The task is to find the biaxial strain in the (100) plane at which SiO2 (rutile) has a volume per atom of 7.83 Å³, to within 0.01 Å³. Calculations with PBEsol, performed in VASP 6.6.1, provide the answer. Runs are available at -1, -0.5, 0, +0.5 and +1 % and at no other settings.

A first calculation is made at 0 %. The result is 7.87 Å³.

It is known that stretching a crystal usually gives it more volume. With the present value too high, the search therefore continues with -0.5 %, and the result is 7.83 Å³.

This meets the target: at -0.5 %, the value is 7.83 Å³.